# Crystals that contain ruthenium: locating a crystal by its elastic constant C13

Which of these 9 crystals that contain ruthenium reaches an elastic constant C13 of 43.46 GPa, to within 4.00 GPa? Candidates were calculated one by one, PET-OMAD-S in UPET.

For reference, here is the volume per atom of every candidate, taken from earlier calculations:

```
candidate,volume per atom (Å³)
AlGaRu2 (P4/mmm),13.2
CdRuBiP (R3m),21.1
Co2RuSi3 (P4/mmm),11.1
Al6Cu2Ru (I4/mmm),16.0
Ta2CuRu (I4/mmm),15.0
Ti5Ru4W (P4/mmm),14.4
CaRu2Ge2 (I4/mmm),17.7
CdRuAsP (R3m),21.0
CdRuSbP (R3m),22.4
```

Among crystals that contain ruthenium, a larger volume per atom has mostly gone with a lower elastic constant C13 in earlier results, so the search uses that.

The calculated elastic constant C13 of AlGaRu2, the first candidate, is 161.36 GPa. Since the value is too high, a larger volume per atom is needed. CdRuSbP, with 22.4 Å³, gives 42.19 GPa. This crystal meets the target within the tolerance. Total: two runs.